# Dependence of the effective electron mass of GaCuW2O8 (P2) on biaxial strain in the (001) plane, with a search for a set value

For GaCuW2O8 (P2), the biaxial strain in the (001) plane is sought at which the effective electron mass comes to 1.11 mₑ, with a tolerance of 0.03 mₑ. Each run uses PBE as implemented in VASP. The available runs are restricted to the settings -4.5, -3, -1.5 and 0 %.

Starting at 0 %, the calculation returns 1.62 mₑ. Because the initial run was made at the extreme setting and its value was too high, the search could continue in one direction only. At -3 % the value is 1.26 mₑ. A linear estimate from the last two runs places the target near -4.2 %. The closest setting available, -4.5 %, yields 1.12 mₑ. With this result the target of 1.11 mₑ is met within the tolerance, and the search ends.